The aim here is to find the thickness of a film with (001) faces at which the net spin moment per atom of CrB (Cmcm) reaches 0.127 μB, within 0.007 μB. This is done with calculations using PBEsol in the unnamed plane-wave code. Calculations can only be carried out at the following settings: 5.8, 8.7, 11.6 and 14.5 Å.

The first run, at 5.8 Å, gives 0.273 μB.

Since the first result was too high and it came from the setting at the very end of the range, the search had to move in the only direction left. This led to 11.6 Å, which gave 0.151 μB.

The last step went the right way but not far enough, so the next run goes further, to 14.5 Å. This gives 0.126 μB.

With this value inside the tolerance, the search is finished.